# Finding the pressure that gives Zn5CdS6 (P3m1) its target mean nearest-neighbour distance

For Zn5CdS6 (P3m1), we are looking for the pressure that gives a mean nearest-neighbour distance of 2.321 Å within 0.001 Å. Each run is a PET-OMAD-S calculation in UPET 0.3.1. For now, the set of settings we can run is limited to 0, 0.5, 1 and 1.5 GPa.

At 0 GPa, the starting point, the result is 2.332 Å. Our current value is too high, and pressure usually brings the atoms closer together. That tells us which side to search, so the next setting was 1 GPa, giving 2.322 Å. This meets the target of 2.321 Å within the tolerance, and the search is finished.